In this example, the question is which of 8 crystals that contain selenium has a density of 5.43 g/cm³, within 0.09 g/cm³. We calculate the density for one candidate at a time, using PBEsol in VASP.

The mean atomic mass of each candidate is already known, as listed in the table below.

| candidate | mean atomic mass (u) |
|---|---|
| LaScSe3 (P3m1) | 84.16 |
| Zn6Se5S (P3m1) | 68.27 |
| Cd2SnPb2Se5 (R3m) | 115.28 |
| TeSe (P1) | 103.29 |
| In4Te2SeS (I-4m2) | 103.19 |
| SrMg3Se4 (Pm-3m) | 59.55 |
| Cd2SeS (Pmn2_1) | 83.96 |
| Na4SrSeC (P-6m2) | 38.65 |

Since earlier results for crystals that contain selenium show that a higher mean atomic mass mostly comes with a higher density, the mean atomic mass gives us a hint about where to look.

The first candidate is Cd2SeS, and its density comes out as 5.27 g/cm³. That falls short, so the next candidate is LaScSe3, with a higher mean atomic mass of 84.16 u. Its result is 5.48 g/cm³. The result for LaScSe3 is 5.48 g/cm³, close enough to 5.43 g/cm³, so the search ends after two runs.